The mean nearest-neighbour distance of TaNbCu6Te8 (P-42m) depends on the biaxial strain in the (110) plane. We look for the biaxial strain in the (110) plane at which it equals 2.5811 Å, within 0.0010 Å. All runs use PBEsol in GPAW. Runs are possible only at the settings -1.6, -0.8, 0, +0.8 and +1.6 %.

The first run is at 0 %. It gives 2.5836 Å. We have a value that is too high. It is known that stretching a crystal usually moves its atoms apart. That points the search toward -0.8 %. With -0.8 % we obtain 2.5773 Å. No available setting meets the tolerance. The target 2.5811 Å falls between the results for -0.8 % and 0 %, which are neighbours. We report 0 % as the closest, giving 2.5836 Å. Linear interpolation puts the target near -0.32 %.